Finding the biaxial strain in the (001) plane that gives In5S5Cl (P2_1/m) a target minimum direct gap

The task is to find the biaxial strain in the (001) plane that gives In5S5Cl (P2_1/m) a minimum direct gap of 1.375 eV, to within 0.006 eV. The runs use PBE in GPAW 26.7.0. Calculations are available only at the following settings: 0, +0.75, +1.5 and +2.25 %.

At +0.75 %, the result is 1.351 eV. Since the result is too low and one run cannot tell the direction, a second run follows at 0 %. It gives 1.375 eV. The result is close enough to the target of 1.375 eV, and the search stops here.